**Screening crystals that contain hafnium by maximum zone-centre phonon frequency without LO shift**

Which of 8 crystals that contain hafnium has a maximum zone-centre phonon frequency without LO shift of 194.61 cm⁻¹, within 20.00 cm⁻¹? The maximum zone-centre phonon frequency without LO shift is calculated for one candidate at a time, with SevenNet-0+D3(BJ) in SevenNet.

Earlier calculations give the mean nearest-neighbour distance of each candidate. The table lists them.

```
candidate   structure  mean nearest-neighbour distance (Å)
Sr2ZrHfO6        Amm2                                 2.18
ZrHfGe2O8        C222                                 1.94
Zr2HfSiO8        Immm                                 1.92
ZrHfI8             P2                                 2.79
ZrHfGe2O8         I-4                                 1.85
HfZn2SnO6          R3                                 2.04
HfNbO4           C2/m                                 1.98
ZrHfTiGeO8        I-4                                 1.88
```

We can use a trend here. Earlier results for crystals that contain hafnium show that the maximum zone-centre phonon frequency without LO shift is mostly lower where the mean nearest-neighbour distance is larger. This points to the next candidate.

First up: HfNbO4, with a maximum zone-centre phonon frequency without LO shift of 792.55 cm⁻¹. That is too high. So a crystal with a larger mean nearest-neighbour distance comes next: ZrHfI8, whose mean nearest-neighbour distance is 2.79 Å. It gives 168.78 cm⁻¹. This falls short. A smaller mean nearest-neighbour distance should help, so Sr2ZrHfO6 is tried. Its mean nearest-neighbour distance is 2.18 Å, its result 785.27 cm⁻¹. Summary of the search: three runs in total, and no crystal found. Judging by the results and the guiding rule, the wanted mean nearest-neighbour distance lies between 2.18 Å and 2.79 Å. No untried candidate has a value in this interval. Nearest was ZrHfI8, with 168.78 cm⁻¹.